We are looking among 10 single layers for one with a minimum direct gap of 1.8 eV, give or take 0.1 eV. Each candidate is calculated separately with PBE+D3 in Quantum ESPRESSO.

Here is the mean nearest-neighbour distance of each candidate, as found in earlier calculations.

| candidate | mean nearest-neighbour distance (Å) |
|---|---|
| Ga2SeS | 2.4159 |
| InTe | 2.8279 |
| In2SeS | 2.6031 |
| HgGeCl6 | 2.3853 |
| In2S3 | 2.5926 |
| SnS2 | 2.5913 |
| SrPbPCl | 2.8395 |
| Al2SeS | 2.3921 |
| CdGeCl6 | 2.3781 |
| CdSnO2 | 2.2263 |

The choice follows a trend seen for single layers. Earlier results show that a larger mean nearest-neighbour distance mostly comes with a smaller minimum direct gap.

We start with In2S3: 1.3 eV. Since that is too low, we choose Al2SeS, with a smaller mean nearest-neighbour distance of 2.3921 Å, and obtain 2.7 eV. From the last two results, a straight line gives a mean nearest-neighbour distance of about 2.5210 Å. Closest among the rest is SnS2 at 2.5913 Å, which gives 1.8 eV. The search stops with this crystal, since it is the one we were looking for.